Electron affinity as a selection criterion for single layers that contain sulfur

The task is to find, among 13 single layers that contain sulfur, one with an electron affinity of 3.5 eV to within 0.1 eV. Candidates are calculated one by one with HSEsol in VASP 6.6.1. The geometries were taken from an earlier relaxation with PBE.

Values of the band gap from earlier calculations are given for each candidate in the table below.

```json
[
  {"candidate": "Bi2Se2S", "band gap (eV)": 1.406},
  {"candidate": "ZrHf2TiS8", "band gap (eV)": 1.472},
  {"candidate": "PtS2", "band gap (eV)": 2.557},
  {"candidate": "GaInSeS", "band gap (eV)": 2.134},
  {"candidate": "WMo2S6", "band gap (eV)": 2.081},
  {"candidate": "Sb2Te2S", "band gap (eV)": 1.033},
  {"candidate": "Pb4S3O", "band gap (eV)": 1.521},
  {"candidate": "ZrSn2S6", "band gap (eV)": 1.799},
  {"candidate": "Bi2Sb2Te3SeS2", "band gap (eV)": 0.943},
  {"candidate": "Sn2Se3S", "band gap (eV)": 1.413},
  {"candidate": "Ti3SnS8", "band gap (eV)": 0.459},
  {"candidate": "ZrTiSn2S8", "band gap (eV)": 0.891},
  {"candidate": "As2S3", "band gap (eV)": 3.216}
]
```

The choice is guided by earlier results for single layers that contain sulfur, in which a larger band gap is mostly accompanied by a smaller electron affinity.

The first calculation, for ZrHf2TiS8, yields 5.4 eV. The value lies above the target, so As2S3, whose band gap of 3.216 eV is larger, is calculated next, giving 3.5 eV. This crystal meets the target within the tolerance and is the one sought, found after two runs.